Matching a required Young's modulus within a set of crystals that contain germanium

Search over 14 crystals that contain germanium for a Young's modulus of 318.43 GPa, to within 9.00 GPa. Calculations: MACE-MPA-0 in MACE, one crystal at a time. Formation energy for each candidate, from earlier calculations:

| candidate | formation energy (eV/atom) |
|---|---|
| Zr2HfSi2GeN8 (Cm) | -0.9229 |
| HfRu2Ge (P4/mmm) | -0.5582 |
| CoNi3SiGe3 (Pm) | -0.3520 |
| HfSiGe2O8 (P-1) | -2.4385 |
| TiVGe (P-62m) | -0.3791 |
| NbSi3Ge2C2 (P3m1) | 0.0561 |
| CuGeSbSe (R3m) | -0.1138 |
| Nb3Co3SiGe2 (P-6) | -0.4823 |
| NaAg3Ge2S6 (P1) | -0.3789 |
| Zn2Ge (antifluorite) | 0.0590 |
| PtIrGe2 (Pmn2_1) | -0.4228 |
| ScInGe2O7 (C2) | -2.2397 |
| CuAgGeSe3 (Cm) | -0.2278 |
| Ge3PbTeSe3 (P4/mmm) | -0.1747 |

In earlier results for crystals that contain germanium, a lower Young's modulus was mostly found together with a higher formation energy. This steers the choice. For CuAgGeSe3, taken first, the calculated Young's modulus is 41.46 GPa. Result below target. Next candidate HfSiGe2O8, whose formation energy of -2.4385 eV/atom is lower. It gives 321.05 GPa. This is the crystal sought (target 318.43 GPa). Search stopped after two runs.